**LaAgSO (P4/nmm): ionisation energy against thickness of a film with (100) faces**

Runs with PBE in VASP are used to find the thickness of a film with (100) faces at which LaAgSO (P4/nmm) reaches an ionisation energy of 4.01 eV. A deviation of up to 0.01 eV is accepted. Calculations can be done for 4.1, 8.2, 12.3 and 16.4 Å and for no other setting.

We start at 4.1 Å. The result is 4.78 eV.

The first run sat at the edge of the available settings. Its value came out too high. All remaining candidates lie on one side, and 12.3 Å is next. It yields 4.03 eV.

The value moved toward the target but did not reach it. A run further on, at 16.4 Å, gives 4.01 eV.

This is within the tolerance of the target, 4.01 eV. The search ends here, after three runs.

Here are the runs described above, listed in the order made.

| thickness (Å) | ionisation energy (eV) |
|---|---|
| 4.1 | 4.78 |
| 12.3 | 4.03 |
| 16.4 | 4.01 |